Which of 11 crystals of space group Imma has a formation energy of -0.346 eV/atom, to within 0.080 eV/atom? We calculate the formation energy one candidate at a time with r2SCAN in VASP. The mean nearest-neighbour distance of each candidate is known from previous calculations and is given in the table.

```
candidate  mean nearest-neighbour distance (Å)
WSnSe4                                  2.5674
ZnCdSiO4                                1.8099
TiSnS4                                  2.4725
LaAg2                                   2.9479
GeSnTe2                                 3.0548
BaHfTi2O7                               2.0178
Sn3PbSeS3                               2.9332
BaPdS2                                  2.6077
WMo                                     2.7388
MgHgTe2                                 2.8853
TiCoCu                                  2.4820
```

In earlier results for crystals of space group Imma, a larger mean nearest-neighbour distance usually came with a higher formation energy. The search makes use of this.

1. First we calculate MgHgTe2 and obtain -0.468 eV/atom.
2. We need a higher value, so we choose Sn3PbSeS3 with its larger mean nearest-neighbour distance of 2.9332 Å. It gives -0.458 eV/atom.
3. Too low, so we pick a larger mean nearest-neighbour distance. For LaAg2, with 2.9479 Å, we get -0.312 eV/atom.

The search ends here, since this crystal is the one sought.